We seek the shear strain between [11-20] and [1-100] for which the calculated minimum direct gap of SiC (R3m) equals 2.82 eV within 0.01 eV. All runs use GFN1-xTB in tblite. The crystal structures were relaxed beforehand with PBEsol. The admissible settings are 0, +2.25, +4.5 and +6.75 %, and no values between them are computed.

A first calculation at 0 % gives 2.97 eV. An extreme setting was used first, and the value it produced is above the target. Because no setting lies further out, the search proceeds inward to +2.25 %, which gives 2.93 eV. The last two results, joined by a straight line, meet the target at about +8.4 %. At +6.75 %, the available setting closest to this, the result is 2.82 eV. The target is reached within the tolerance after three runs, and the search ends here.

The table that follows summarizes every run above, ordered as performed.

| strain (%) | minimum direct gap (eV) |
|---|---|
| 0 | 2.97 |
| 2.25 | 2.93 |
| 6.75 | 2.82 |